**Picking, from crystals of the CsCl type that contain gold, a crystal with a chosen bulk modulus**

Suppose a bulk modulus of 91.34 GPa is required, within 5.00 GPa. Which of 9 crystals of the CsCl type that contain gold provides it? We calculate candidates one at a time, using VASP 6.6.1 with r2SCAN.

Earlier calculations give the following values of mean nearest-neighbour distance for the candidates.

| candidate | mean nearest-neighbour distance (Å) |
|---|---|
| MgAu | 2.8290 |
| MnAu | 2.7798 |
| ScAu | 2.9330 |
| AuPt | 2.7755 |
| LuAu | 3.0402 |
| YAu | 3.1066 |
| TiAu | 2.8221 |
| CsAu | 3.7073 |
| RbAu | 3.5499 |

To guide the choice, we use a trend from earlier results for crystals of the CsCl type that contain gold: those with a larger mean nearest-neighbour distance mostly have a lower bulk modulus. We begin with CsAu and obtain 14.02 GPa. To bring the value up, the next candidate has a smaller mean nearest-neighbour distance: YAu (3.1066 Å). It returns 93.97 GPa. That result matches the target of 91.34 GPa, and the search stops after two runs.